Biaxial strain in the (001) plane as a handle on the band gap of Al2GaInP4 (Cm)

Task: find the biaxial strain in the (001) plane at which the band gap of Al2GaInP4 (Cm) reaches 1.18 eV, within 0.03 eV. Each trial is a PBEsol calculation in VASP. The settings that can be run are -4.5, -3, -1.5 and 0 %, and nothing in between.

The first run, at -4.5 %, gives 0.78 eV.

Since the starting setting was an extreme one and its result came out too low, the search can only move in one direction. Trying -1.5 % gives 1.20 eV.

The target of 1.18 eV is now met within the tolerance, and the search is complete.